The aim is to establish, by MACE-MPA-0 calculations in MACE 0.3.16, the share of K replaced by Na at which the mean nearest-neighbour distance of K2BaSnO4 (C2/m) equals 2.3392 Å to within 0.0040 Å. Calculations can only be run at the following settings: 0, 25, 50, 75 and 100 %.

The first run, at 25 %, gives 2.3048 Å. This is too low, and a single run does not show which way to go, so a second run was made at 0 %. It gives 2.3415 Å. This is within tolerance of the target, so the search ends after two runs.